The minimum direct gap of SiGe5N8 (R-3m) depends on the biaxial strain in the (0001) plane. The aim is a value of 3.35 eV, within 0.02 eV. The runs use HSE06@PBE in GPAW. A prior relaxation with PBEsol provided the structures for these calculations. Calculations are available only at 0, +1, +2 and +3 %.

A first calculation at +3 % yields 2.84 eV.
A value that is too low came from the first run. That run used a setting at the end of the range. The remaining candidates all lie on one side. +1 % comes next. The result is 3.36 eV.
The target of 3.35 eV is reached within the tolerance. The search ends after two runs.